**Effect of pressure on the band gap of ZnTe (zinc blende)**

The target is a band gap of 1.28 eV for ZnTe (zinc blende), within 0.01 eV. To find the pressure that gives it, runs with WC in FLEUR were made. All calculations use structures relaxed beforehand with PBEsol. Calculations can only be run at 0, 0.5, 1, 1.5 and 2 GPa.

At 0 GPa, the first run gives 1.20 eV.

Because the opening run already used the outermost setting and came out too low, the search could move in one direction only. The next run used 1 GPa, with the result 1.28 eV.

The target of 1.28 eV is met within the tolerance, and no further runs are needed.